# Share of B replaced by Ga needed to reach a target lattice parameter c in AlB3N4 (Amm2)

For AlB3N4 (Amm2), the question is which share of B replaced by Ga gives a lattice parameter c of 8.5037 Å, within 0.0600 Å. Calculations with PBEsol, run in VASP, are used to answer it. For this question, results exist at 0, 33.3, 66.7 and 100 % only.

A first calculation at 100 % yields 8.9275 Å. The search began at one boundary of the settings, where the value proved too high. Moving to the only side left, it tries 33.3 % and finds 8.3530 Å.

The target lies between the results at 33.3 % and 100 %, so the next run is at 66.7 %, between the two. It gives 8.5430 Å. The value is within the tolerance, which completes the search after three runs.